Calculations with PBE0 in VASP are used to determine the pressure at which Sc2SiGeO7 (Cm) has a band gap of 7.563 eV, to within 0.020 eV. All calculations start from crystal structures that were first relaxed with PBE. It should be kept in mind that the calculations were restricted to 0, 4, 8 and 12 GPa.

The search opens with a run at 0 GPa, which gives 7.130 eV.
A value that is too low at the very end of the range leaves only one direction open. The search accordingly moves to 8 GPa, where the result is 7.425 eV.
Fitting a straight line to the last two results gives an estimate of about 11.7 GPa. The nearest available choice is 12 GPa, where the calculation returns 7.553 eV.
With the result now inside the tolerance, the search ends. It required three runs in all.